### Finding the pressure that gives Fe3Si (Fm-3m) a chosen volume per atom

We want to know at which pressure the volume per atom of Fe3Si (Fm-3m) reaches 10.76 Å³, within 0.04 Å³. We answer this with PBE calculations in VASP. Runs are available at 0, 5, 10 and 20 GPa and at no other settings.

The search opens with a run at 0 GPa, which gives 10.98 Å³. The value obtained so far is too high. Since pressure lowers the volume per atom, the next run uses 10 GPa, which gives 10.52 Å³. Fitting a straight line through the last two runs, we expect the target near 4.8 GPa. The closest setting available is 5 GPa, and there the result is 10.74 Å³. This is within the tolerance, so the search is complete.